We searched for the strain along [001] under uniaxial stress that brought the volume per atom of SiSn3O8 (Cmmm) to 11.088 Å³, to within 0.008 Å³, using rigid-ion Morse calculations in LAMMPS 22 Jul 2025. Only a fixed set of settings was available for the simulations: 0, +1, +2 and +3 %.

The initial run was made at 0 % and gave 10.989 Å³. The value so far was too low. Since stretching a crystal usually gives it more volume, the next run used +1 %, which gave 11.040 Å³. The last two runs, joined by a straight line, pointed to roughly +1.9 %. At +2 %, the closest setting on offer, the result was 11.090 Å³. With that, the target of 11.088 Å³ was met, and the search stopped.